### Matching a target minimum direct gap within a set of crystals that contain lutetium

For 13 crystals that contain lutetium, the minimum direct gap is computed candidate by candidate with HSE06@PBE in GPAW until one reaches 5.24 eV within 0.20 eV. Input structures were relaxed with PBEsol in a separate step.

For guidance, the already known mean atomic mass of the candidates is tabulated below.

| candidate | mean atomic mass (u) |
|---|---|
| NaLiLu2O4 (I-4m2) | 55.5 |
| CsLuSn2O6 (I-42m) | 64.1 |
| Lu3InN4 (C2/m) | 87.0 |
| Lu2CdSe4 (spinel) | 111.2 |
| LaLuAl2O6 (P4/nbm) | 46.4 |
| LuF3 (P-3m1) | 58.0 |
| Cs2NaLuCl6 (Fm-3m) | 67.6 |
| RbLuTe2 (R-3m) | 128.9 |
| LuAgS2 (I4_1/amd) | 86.7 |
| LuGaO3 (R3) | 58.5 |
| LuYO3 (I4/mcm) | 62.4 |
| LuGaO3 (Cm) | 58.5 |
| Lu2CdS4 (spinel) | 84.4 |

The selection is guided by earlier results for crystals that contain lutetium: in these, the minimum direct gap mostly falls as the mean atomic mass rises.

Starting with Lu3InN4, the minimum direct gap is 2.53 eV. The result is too low. Next is a crystal with a lower mean atomic mass: LuGaO3 (R3), with 58.5 u. It gives 5.16 eV. This is the crystal that was sought, and the search ends.